# On the biaxial strain in the (0001) plane required for a prescribed density of Ga4Se3S (P3m1)

This section determines the biaxial strain in the (0001) plane at which the density of Ga4Se3S (P3m1) equals 4.653 g/cm³ to within 0.010 g/cm³, using PBE+D3(BJ) calculations in GPAW. Within the present scheme, calculations are possible exclusively at -2, -1, 0, +1 and +2 %.

The initial run is made at 0 % and yields 4.780 g/cm³. The current value is too high. It is known that stretching a crystal usually lowers its density. The search therefore moves to +1 %, which yields 4.717 g/cm³. The straight line through the two most recent results meets the target at roughly +2.0 %. At +2 %, the nearest setting that can be used, the calculation gives 4.656 g/cm³. This value meets the target of 4.653 g/cm³ within the tolerance, and no further run is needed.